# Finding the biaxial strain in its plane that gives ZnPbSe2 (single layer) the required minimum direct gap

The question is at which biaxial strain in its plane the minimum direct gap of ZnPbSe2 (single layer) reaches 0.498 eV, within 0.040 eV. We answer it with LDA calculations in GPAW. Before these calculations, all structures had been relaxed with PBE. Keep in mind that the calculations are available at 0, +1.5, +3 and +4.5 % and at no other settings.

The first run, at 0 %, gives 1.238 eV. Starting from an extreme setting, the first result was too high. Settings on that side are exhausted by definition, so we move inward to +3 %. The result there is 0.697 eV. A straight line through the last two runs reaches the target at about +4.1 %. The nearest available setting is +4.5 %, which gives 0.510 eV. This falls inside the tolerance, so no further runs are needed. In total the search took three runs.